This page tracks a search through 10 crystals of three elements for a phonon-limited resistivity at 300 K of 8.89 μΩ cm within 0.90 μΩ cm, with each candidate calculated separately in the unnamed code at the r2SCAN level.

Below is the Drude plasma energy of every candidate as obtained in earlier calculations.

| candidate | structure | Drude plasma energy (eV) |
|---|---|---|
| Al3Ni2Rh | P4/mmm | 5.80 |
| Sc2TiN3 | P-3m1 | 4.40 |
| Al3RhRu2 | P4/mmm | 6.48 |
| ZrTi2C | Cmmm | 3.88 |
| Sc2ZrN3 | P-3m1 | 4.91 |
| ScPd2Sn | Heusler | 4.52 |
| Al4CuMo | I4/mmm | 4.38 |
| TaNi2Si2 | I4/mmm | 4.06 |
| NbNi2Si2 | I4/mmm | 3.64 |
| Al4CuW | I4/mmm | 4.52 |

Among crystals of three elements, a higher Drude plasma energy has mostly gone together with a lower phonon-limited resistivity at 300 K in earlier results. We use this to choose the next candidate.

1. For Al4CuMo, the first candidate, the calculation yields 10.73 μΩ cm.
2. That is too high, so a crystal with a higher Drude plasma energy is next: Al4CuW, whose Drude plasma energy is 4.52 eV. It gives 10.06 μΩ cm.
3. Because the result is too high, we choose Sc2ZrN3 next, whose Drude plasma energy of 4.91 eV is higher. Its value is 18.39 μΩ cm.
4. With Sc2ZrN3 the value moved the wrong way, so factors other than the Drude plasma energy must play a part. The search goes on. Because the result is too high, we choose Al3Ni2Rh next, whose Drude plasma energy of 5.80 eV is higher. Its value is 8.41 μΩ cm.

Since the result agrees with the target value, 8.89 μΩ cm, within the tolerance, this is the crystal we wanted.